For SrSnS3 (R3m), the question is what pressure gives a lattice parameter a of 4.053 Å, within 0.003 Å. Runs at different settings were calculated in Quantum ESPRESSO 7.5 with PBE. Only a fixed set of settings is available for the runs, namely 0, 1, 2 and 3 GPa.

A first run is made at 0 GPa, and it gives 4.077 Å.

Because pressure usually shortens the lattice parameters, and the value at this point is too high, it makes sense to move to 1 GPa. This run gave 4.053 Å. This meets the target of 4.053 Å within the tolerance, and the search ends.